Which of 9 crystals that contain phosphorus has a linear thermal expansion coefficient at 300 K of 5.6 ×10⁻⁶/K, within 0.2 ×10⁻⁶/K? The linear thermal expansion coefficient at 300 K is calculated with PBE in VASP, one candidate at a time.

Earlier calculations give the formation energy of each candidate:

```
candidate     structure  formation energy (eV/atom)
AlInP2            P-4m2                      -0.417
AlP         zinc blende                      -0.631
Ir2P       antifluorite                      -0.401
BP          zinc blende                      -0.425
InP         zinc blende                      -0.234
Al4SbP3           P-43m                      -0.452
Al4Sb3P           P-43m                      -0.232
Ru2P       antifluorite                      -0.313
Al2SbP            P-4m2                      -0.324
```

Earlier results for crystals that contain phosphorus show that those with a higher formation energy mostly have a larger linear thermal expansion coefficient at 300 K. This guides the choice of candidate.

Starting with AlInP2 gives 4.6 ×10⁻⁶/K. That is too low, so the next candidate has a higher formation energy: Al2SbP, at -0.324 eV/atom. It gives 4.6 ×10⁻⁶/K. Below the target. InP has a higher formation energy, -0.234 eV/atom, and gives 5.7 ×10⁻⁶/K. This crystal meets the target of 5.6 ×10⁻⁶/K, and the search ends after three runs.